### Finding the biaxial strain in the (0001) plane that gives BAs (P6_3/mmc) the right mean nearest-neighbour distance

The question is which biaxial strain in the (0001) plane gives BAs (P6_3/mmc) a mean nearest-neighbour distance of 1.9007 Å, within a tolerance of 0.0060 Å. Each step is a calculation with rev-vdW-DF2, carried out in VASP. Runs are available at -3, -1.5, 0, +1.5 and +3 % and at no other settings.

At 0 %, the opening run comes out at 1.9566 Å. It is known that stretching a crystal usually moves its atoms apart. Since the value found so far is too high, the search shifts accordingly to -1.5 %, where the result is 1.9273 Å. Fitting a straight line to the last two points puts the target near -2.9 %. At -3 %, the nearest setting available, the result is 1.8979 Å. That falls inside the tolerance, which brings the search to a close.